For Ti2Nb3CrN6 (P3m1), the strain along [11-20] under uniaxial stress is varied until the transverse strain comes within 0.06 % of -0.30 %. All runs use PBEsol in VASP. Calculations can be run at -2, -1, +1 and +2 % and at no other settings.

The first calculation is done at -1 %. It gives 0.31 %. The last result was too high. The choice of the next setting follows from the fact that a crystal that is stretched in one direction usually shrinks across it. That setting is +1 %. It yields -0.29 %. This lies close enough to the target of -0.30 %. The search stops after two runs.